Thickness of a film with (110) faces and the mean nearest-neighbour distance of HgS (zinc blende)

Using r2SCAN in VASP, I searched for the thickness of a film with (110) faces at which HgS (zinc blende) has a mean nearest-neighbour distance of 2.495 Å, within 0.001 Å. My runs can be set up at 4.2, 8.3, 12.5 and 16.7 Å and nowhere else.

The first run, at 16.7 Å, gives 2.503 Å.

My first run used a setting at one end of the range, and its value came out too high. That leaves only the settings on one side, so I ran 12.5 Å next. It gives 2.495 Å.

With this result the search is finished, after two runs in total.